A crystal with an estimated Vickers hardness of 12.4 GPa, to within 0.5 GPa, is to be found among 9 crystals that contain boron. Each candidate is calculated in turn with PET-OMat-S in UPET. For each candidate, the volume per atom had already been calculated. These values are collected in the table below.

| candidate | structure | volume per atom (Å³) |
|---|---|---|
| AlGa2BP2N2 | Pm | 13.8 |
| GaBP2 | I2_12_12_1 | 15.8 |
| GaB5As3P3 | P3m1 | 14.1 |
| B6AsP2N3 | P31m | 9.1 |
| Al3GaB2N6 | P31m | 9.1 |
| B3PN2 | I-4m2 | 7.7 |
| Ga5BSb5As | Pmm2 | 26.8 |
| AlGa2B3N6 | Cm | 8.6 |
| Al4GaB7N12 | P3m1 | 8.0 |

A trend known from earlier results for crystals that contain boron was used: a larger volume per atom mostly goes with a lower estimated Vickers hardness.

The search begins with Al3GaB2N6, which gives 20.7 GPa. A crystal with a larger volume per atom is required, as the last value is too high. GaBP2, whose volume per atom is 15.8 Å³, yields 12.0 GPa. The target of 12.4 GPa is matched within the tolerance by this crystal, and the search was closed after two runs.